**Share of Zn replaced by Cd as a means of fixing the bulk modulus of ZnCo2Si (P4/mmm)**

This experiment determines, with r2SCAN in the unnamed code, the share of Zn replaced by Cd at which ZnCo2Si (P4/mmm) has a bulk modulus within 2.00 GPa of 206.54 GPa. Calculations can be carried out at the following settings only: 0, 33.3, 66.7 and 100 %.

At 66.7 % the first result is 183.26 GPa.

This is too low. As the direction is not yet known, a second run is made at 100 %, giving 174.45 GPa.

Wrong direction. A run on the opposite side, at 0 %, returns 207.19 GPa.

That lies within the tolerance, and no further runs are needed.

Interpolated between neighbouring runs, exactly 206.54 GPa falls at about 1.8 %.